The task is to identify which of 11 crystals of space group P-31m has a formation energy within 0.03 eV/atom of −2.24 eV/atom, calculating the formation energy with LDA in Quantum ESPRESSO for one candidate at a time. For each candidate, the volume per atom is known from earlier calculations:

```json
[
  {"candidate": "SrPt2O6", "volume per atom (Å³)": 13.4},
  {"candidate": "Mo2N", "volume per atom (Å³)": 11.8},
  {"candidate": "Zr10SiSb6As", "volume per atom (Å³)": 20.1},
  {"candidate": "Nb2N", "volume per atom (Å³)": 13.0},
  {"candidate": "CdAs2O6", "volume per atom (Å³)": 10.9},
  {"candidate": "K2SnBi2S6", "volume per atom (Å³)": 26.3},
  {"candidate": "Ta2N", "volume per atom (Å³)": 12.8},
  {"candidate": "CdP2O6", "volume per atom (Å³)": 9.5},
  {"candidate": "V6PN2", "volume per atom (Å³)": 11.3},
  {"candidate": "Ti2N", "volume per atom (Å³)": 11.6},
  {"candidate": "SrPd2O6", "volume per atom (Å³)": 13.2}
]
```

The search draws on a trend seen earlier for crystals of space group P-31m: a larger volume per atom mostly comes with a higher formation energy. We start with Nb2N: −1.23 eV/atom. To bring the value down, CdP2O6 is chosen for its smaller volume per atom of 9.5 Å³. It yields −2.24 eV/atom. The search therefore ends: this is the crystal sought.